We looked for a crystal with a shear modulus of 106 GPa, give or take 3 GPa, among 10 crystals of two elements. Candidates were calculated one by one with MACE-MPA-0 in MACE. Earlier calculations give the mean nearest-neighbour distance of each candidate, listed below.

| candidate | mean nearest-neighbour distance (Å) |
|---|---|
| Co7Cu (C2/m) | 2.470 |
| Nb3Cd (Pm-3n) | 2.724 |
| CoTc (C2/m) | 2.540 |
| In3Au2 (P-3m1) | 2.866 |
| MgAg (CsCl type) | 2.886 |
| V13Ni3 (P4/mmm) | 2.555 |
| GeC (rock salt) | 2.227 |
| AlPd3 (Cu3Au type) | 2.771 |
| Nb5Mo3 (P4/mmm) | 2.784 |
| V7Ru (I4/mmm) | 2.574 |

Earlier results for crystals of two elements show that those with a larger mean nearest-neighbour distance mostly have a lower shear modulus. This helps decide which candidate to try next. Starting with Nb5Mo3, we get 47 GPa. Too low. We move to a smaller mean nearest-neighbour distance and try CoTc (2.540 Å), which gives 108 GPa. That matches the target of 106 GPa, so the search ends here.